I ask at which biaxial strain in the (001) plane the minimum direct gap of ZnCd3Se3S (Pm) reaches 0.57 eV, within 0.01 eV, and answer this with PW91 calculations in GPAW. For the crystal structures, I relied on a prior relaxation performed with PBE. I could only run calculations at 0, +0.8, +1.6 and +2.4 %, so the answer is restricted to these settings.

I start at 0 % and obtain 0.62 eV. I began at an extreme of the setting range and obtained a value above the target. That left settings on one side only, and I continued with +1.6 %, which yielded 0.50 eV. Following a straight line through the last two runs, the target should lie near +0.67 %. The nearest available setting, +0.8 %, gives 0.57 eV. With 0.57 eV at +0.8 %, the target of 0.57 eV is reached after three runs.